# Maximum atomic spin moment across crystals of space group P6/mmm

Target: a maximum atomic spin moment of 1.513 μB, within 0.080 μB. The candidates are 11 crystals of space group P6/mmm. We run PBEsol calculations in the unnamed code, one crystal after another.

The table below shows the mean nearest-neighbour distance for each candidate. These values come from earlier calculations.

| candidate | mean nearest-neighbour distance (Å) |
|---|---|
| MnIrGe2 | 2.503 |
| GaCo3Ge2 | 2.390 |
| CrB2 | 1.887 |
| LaCo5 | 2.497 |
| ThCo5 | 2.492 |
| MnSn | 2.665 |
| TiGa2 | 2.600 |
| MgMn6Sn6 | 2.707 |
| ZrMn6Sn6 | 2.702 |
| YMn6Sn6 | 2.725 |
| LaTiPb4 | 3.180 |

Among crystals of space group P6/mmm, a larger mean nearest-neighbour distance mostly goes with a larger maximum atomic spin moment. This comes from earlier results. It helps us pick the next candidate.

Candidate 1 is MnIrGe2. It gives 1.830 μB. Above target. The next choice is ThCo5, with a smaller mean nearest-neighbour distance of 2.492 Å. Its result is 1.387 μB. Too low. We move to a larger mean nearest-neighbour distance and try LaCo5 (2.497 Å). The result is 1.496 μB. This crystal matches the target within the tolerance. The search is done.